The task is to find the pressure at which the density of Ba4Zr3TiO12 (P4/mmm) reaches 6.24 g/cm³, within 0.01 g/cm³. We answer this with PET-MAD-S 1.6 calculations in UPET. You can pick from 0, 2, 4, 6 and 8 GPa, and no other settings are possible for the runs.

The first run, at 0 GPa, gives 6.15 g/cm³. We know that pressure raises the density. With the current value too low, that points towards 4 GPa, and the run there gives 6.31 g/cm³. Fitting a straight line to the last two points gives about 2.3 GPa. The closest setting we can use is 2 GPa, with a result of 6.23 g/cm³. That falls within the tolerance, so the search is finished.